Target: an ionisation energy of 5.802 eV for GaAlAs2 (I-42d), within 0.005 eV. Setting to vary: thickness of a film with (110) faces. Each value is calculated with HISS+SOC in the unnamed code. The crystal structures were relaxed beforehand with HSE06. The available settings are 6, 10, 14 and 18 Å. No other values can be run.

At 18 Å, the first run gives 5.780 eV.

As the first run was made at an end of the range and fell short, there is just one direction left to explore. Trying 14 Å gives 5.799 eV. Close enough. The search stops after two runs.